Selecting a crystal by cohesive energy among crystals of space group R3m

Which of 8 crystals of space group R3m has a cohesive energy of 5.294 eV/atom, within 0.080 eV/atom? The cohesive energy is calculated with PBEsol in VASP 6.6.1, one candidate at a time. All calculations start from structures relaxed with HSE06+D3.

Each candidate's mean atomic mass is known beforehand and shown in the table below.

| candidate | mean atomic mass (u) |
|---|---|
| AgCN | 44.6 |
| InBiTe3 | 141.3 |
| CuCN | 29.9 |
| InBiSe3 | 112.1 |
| TeCO | 51.9 |
| CSO | 20.0 |
| SeCO | 35.7 |
| InBiS3 | 84.0 |

Earlier results for crystals of space group R3m show that those with a higher mean atomic mass mostly have a lower cohesive energy, and this guides the choice.

Starting with TeCO, the cohesive energy comes out as 4.874 eV/atom. Too low. Next comes SeCO, whose mean atomic mass is lower at 35.7 u, and it gives 5.158 eV/atom. Using a straight line through the last two results, the target mean atomic mass is about 27.9 u. Among the remaining candidates CuCN is closest, at 29.9 u, and yields 5.459 eV/atom. Across three runs, the search did not find the wanted crystal. Going by the results and the guiding rule, its mean atomic mass ought to be between 29.9 u and 35.7 u. None of the untried candidates is in that range. The closest result came from SeCO, at 5.158 eV/atom.